Matching a target elastic constant C12 among crystals that contain scandium

The aim is to find, among 11 crystals that contain scandium, one with an elastic constant C12 of 40.48 GPa, to within 5.00 GPa. Candidates are calculated one after another with r2SCAN, using the unnamed code.

Earlier calculations give the following values of mean nearest-neighbour distance for the candidates.

| candidate | structure | mean nearest-neighbour distance (Å) |
|---|---|---|
| ScGaIn2O6 | P-6m2 | 2.0324 |
| ScGaO3 | R32 | 1.9933 |
| LaSc2N3 | P-3m1 | 2.3511 |
| LaScFeBiO6 | R3 | 2.0837 |
| ScInTe2 | R-3m | 3.0586 |
| ScZnAlO4 | R3m | 1.9258 |
| YSc2N3 | I4/mmm | 2.2225 |
| YSc4N5 | I4/m | 2.2223 |
| MgSc2HfO6 | R3 | 2.0476 |
| ScFeBi2O6 | R3 | 2.0528 |
| YSc2InAs4 | I4/mmm | 2.8094 |

Earlier results for crystals that contain scandium show that those with a larger mean nearest-neighbour distance mostly have a lower elastic constant C12. This guides the choice of the next candidate.

Candidate 1 is YSc4N5. The calculation gives 98.36 GPa. Above the target. Next is YSc2InAs4, with a mean nearest-neighbour distance of 2.8094 Å, which is larger. The calculation gives 38.37 GPa. YSc2InAs4 comes out at 38.37 GPa, close enough to 40.48 GPa. In total two runs were needed.